The task is to find which of 12 crystals that contain mercury has a density of 7.305 g/cm³, within 0.090 g/cm³. The density is calculated for one candidate at a time, with Stillinger-Weber in LAMMPS. The following table gives the mean atomic mass of each candidate, known beforehand.

| candidate | mean atomic mass (u) |
|---|---|
| HgTe (P6_422) | 164.09 |
| Cd3HgS4 (Cm) | 83.26 |
| ZnCdHg2S4 (Amm2) | 88.40 |
| CdHg2S3 (Imm2) | 101.63 |
| Cd2HgSeS2 (Imm2) | 94.75 |
| CdHg3Te3Se (Cm) | 146.99 |
| Zn2Hg3Te4Se (R3m) | 132.19 |
| Cd2Hg3Te3Se2 (Imm2) | 136.73 |
| Hg3Te2Se (I-4m2) | 155.99 |
| Cd5Hg3SeS7 (P3m1) | 91.70 |
| Cd5HgTe5S (Cm) | 119.39 |
| Cd2HgTeSeS (C2) | 110.67 |

For crystals that contain mercury, earlier results link mean atomic mass and density. A higher value of one mostly comes with a higher value of the other. The choice of candidates follows this.

1. A first calculation for Cd5Hg3SeS7 yields a density of 6.021 g/cm³.
2. Too low a value calls for a higher mean atomic mass. The next candidate is Zn2Hg3Te4Se, at 132.19 u. The result is 7.280 g/cm³.

Zn2Hg3Te4Se meets the target with 7.280 g/cm³. The search took two runs.